The question is which pressure brings the density of GeO2 (rutile) to 6.347 g/cm³, within 0.010 g/cm³. Calculations with r2SCAN in GPAW answer it. Runs are possible only at 0, 3, 6, 9 and 12 GPa.

The search starts at 0 GPa. The result is 6.202 g/cm³.

So far the result is too low. Since pressure raises the density, the next setting is 6 GPa. It gave 6.342 g/cm³. The result lies within the tolerance. No further runs are needed.